### Finding the share of Cu replaced by Ag that gives Co3Cu3Sn2 (Pmm2) a chosen formation energy

The question now is at which share of Cu replaced by Ag the formation energy of Co3Cu3Sn2 (Pmm2) reaches 0.2240 eV/atom, to within 0.0050 eV/atom. I answer it with PET-OMat-S calculations in UPET 0.3.1. Runs are possible at 0, 33.3, 66.7 and 100 %, and at no other settings.

My first calculation is at 0 %. It gives 0.0755 eV/atom. My first run used a setting at one end of the range, and the value came out too low. That leaves settings on one side only, so I try 66.7 % next, which gives 0.2130 eV/atom. Right direction, too small a step. Moving on to 100 %, I find 0.2394 eV/atom. The target 0.2240 eV/atom lies between the results for 66.7 % and 100 %, which are neighbouring settings, but neither is close enough. The nearer of the two is 66.7 %, with 0.2130 eV/atom. A straight line between them would reach the target at about 81 %.